The task: among 11 crystals of space group R-3m, find one whose Fermi velocity is 5.78 ×10⁵ m/s, within 0.30 ×10⁵ m/s. We run PBE in GPAW for one crystal at a time.

From earlier calculations, each candidate has a known mean nearest-neighbour distance. The table collects them.

| candidate | mean nearest-neighbour distance (Å) |
|---|---|
| MnCoO2 | 2.167 |
| Ti2PN | 2.236 |
| MgFeO2 | 2.119 |
| CaSi2 | 2.649 |
| HgSnSe2 | 2.956 |
| GaInBi2 | 3.031 |
| TaMoB2 | 2.250 |
| TiNbC2 | 2.198 |
| CaZrAs2 | 2.808 |
| GaInSb2 | 2.940 |
| TaVSi2 | 2.484 |

To choose, we use what earlier results show for crystals of space group R-3m. Those with a larger mean nearest-neighbour distance mostly have a higher Fermi velocity as well.

Our first calculation is for Ti2PN. It gives 2.83 ×10⁵ m/s. We are below the target. So we look for a larger mean nearest-neighbour distance. CaSi2, at 2.649 Å, gives 4.04 ×10⁵ m/s. That is too low. So next we pick a crystal with a larger mean nearest-neighbour distance: HgSnSe2, at 2.956 Å. It gives 6.15 ×10⁵ m/s. From the last two results, a straight line points to a mean nearest-neighbour distance of roughly 2.902 Å. We take GaInSb2, with 2.940 Å, as the closest. It gives 8.76 ×10⁵ m/s. The rule of thumb fails for GaInSb2. Its result is further from the target. Other things matter besides the mean nearest-neighbour distance. We go on. We are above the target. So we look for a smaller mean nearest-neighbour distance. CaZrAs2, at 2.808 Å, gives 5.80 ×10⁵ m/s. So the search ends here, after five runs. This is the crystal we wanted.